The aim of this series of runs is to find the biaxial strain in the (11-20) plane at which the volume per atom of ZnS (P6_3mc) reaches 20.28 Å³, within 0.04 Å³. Each run is a Stillinger-Weber calculation in LAMMPS. Because runs are possible only at -2.4, -1.2, 0, +1.2 and +2.4 %, any setting outside this list lies beyond what the data set can address.

At 0 %, the starting point, the calculation yields 19.75 Å³. The result up to here was too low. Given that stretching a crystal usually gives it more volume, the appropriate next setting was +2.4 %, and it gave 20.25 Å³. That result lies close enough to the target of 20.28 Å³, and no further runs were needed.